# Adjustment of biaxial strain in its plane to reach the required mean nearest-neighbour distance of ZrSnSe2S2 (single layer)

Calculations with r2SCAN in the unnamed code were run to find the biaxial strain in its plane that brought the mean nearest-neighbour distance of ZrSnSe2S2 (single layer) to 2.6086 Å within 0.0008 Å. Runs were possible only at -1, -0.5, 0, +0.5 and +1 %.

At 0 %, the initial run yielded 2.6168 Å. The last result was too high. The next setting, -0.5 %, was chosen on the side indicated by the fact that stretching a crystal usually moves its atoms apart. It gave 2.6128 Å. A straight line through the last two runs reached the target at about -1.02 %. The nearest available setting was -1 %, which gave 2.6089 Å. The search ended at -1 %, where 2.6089 Å met the target. It required three runs in all.